Find the biaxial strain in the (001) plane for which the density of Rb2KInF6 (Fm-3m) is 3.76 g/cm³, to within 0.01 g/cm³. The density comes from r2SCAN calculations in VASP. The available settings are 0, +1.2, +2.4 and +3.6 %. There are no runs at any other setting.

At 0 %, the result is 3.83 g/cm³.

Current value: too high. The physics says that stretching a crystal usually lowers its density, so the next setting is +2.4 %, and it yields 3.68 g/cm³.

On a straight line through the last two results, the target sits at about +1.1 %. At +1.2 %, the nearest setting, we get 3.76 g/cm³.

Inside the tolerance. The search finishes after three runs.